Calculations with MACE-MPA-0+D3(BJ) in MACE 0.3.16 were used to find the strain along [100] under uniaxial stress at which W3MoS8 (Imm2) attains a volume per atom of 18.07 Å³, within 0.02 Å³. Results can be obtained at -2, -1, 0, +1 and +2 %, and at no other settings.

The calculation at 0 %, the first of the series, gave 17.96 Å³. The result up to this point was too low. This, together with the fact that stretching a crystal usually gives it more volume, led to +2 % being calculated next, and 18.16 Å³ was obtained.

A linear estimate from the last two runs places the target near +1.1 %. The run was made at +1 %, the closest setting available, and gave 18.06 Å³. The value agrees with the target of 18.07 Å³ within the tolerance, and the search was therefore stopped after three runs.

A complete list of the runs, arranged in order of execution, is given in the following table.

| strain (%) | volume per atom (Å³) |
|---|---|
| 0 | 17.96 |
| 2 | 18.16 |
| 1 | 18.06 |